To find a crystal with a density of 9.1 g/cm³, within 0.3 g/cm³, among 10 crystals that contain hafnium, we calculate the density of the candidates one by one, with PBEsol in VASP 6.6.1.

The mean atomic mass is already known for each candidate, as listed below.

```
candidate           mean atomic mass (u)
HfV3CN3 (P4mm)                        48
HfTi3Be4Si4 (P2/m)                    39
HfTi3Si4 (Pmmm)                       54
Zr2HfCN2 (P3m1)                       67
HfTiCd2O6 (R3)                        55
Hf2Ta3Nb2C7 (I4mm)                    84
Hf2Ta3N5 (Amm2)                       97
HfTiV2Si4 (Pm)                        55
HfTiSi2C4 (P3m1)                      41
HfTaNi2 (P4/mmm)                     119
```

Among crystals that contain hafnium, a higher mean atomic mass has mostly gone with a higher density in earlier results. We use this to decide which candidate to try. The first candidate is HfTi3Be4Si4, and its density comes out as 5.1 g/cm³. We are below the target, so we move to a higher mean atomic mass and take Hf2Ta3Nb2C7 (84 u). The result is 12.3 g/cm³. The straight line through the two most recent results meets the target at a mean atomic mass near 64 u. So Zr2HfCN2 is next, at 67 u, and it gives 9.3 g/cm³. The search is complete after three runs, since this crystal meets the requirement.